**Finding the share of Hf replaced by In that gives HfSe2 (CdI2 type) a desired lattice parameter c**

At which share of Hf replaced by In does the lattice parameter c of HfSe2 (CdI2 type) come to 6.180 Å, within 0.004 Å? We settle this by calculations with optB88-vdW in CP2K. Calculations are available only at the following settings: 0, 5.56, 11.11 and 25 %.

A first calculation at 5.56 % yields 6.200 Å. This is too high, and from one run alone we cannot tell which way to go. A second run at 11.11 % gives 6.182 Å. This is close enough to 6.180 Å to end the search, which took two runs in total.